Using WC in SIESTA 5.4.2, I searched for the number of layers at which PtO2 (CdI2 type) has an electron affinity of 5.829 eV, within 0.010 eV. For the structures I relied on a prior relaxation with PBE+D3(BJ). The answer has to come from runs at 1, 2, 3 and 5 layers, as I cannot run at any other setting.

My first run was at 1 layer, and the result is 5.548 eV. My first run used a setting at one end of the range, and its value came out too low. That leaves only the settings on one side, so I ran 3 layers next. It gives 5.779 eV. Not yet far enough, though in the right direction. At 5 layers the result is 5.832 eV. The result meets the target of 5.829 eV within the tolerance, so the search ends after three runs.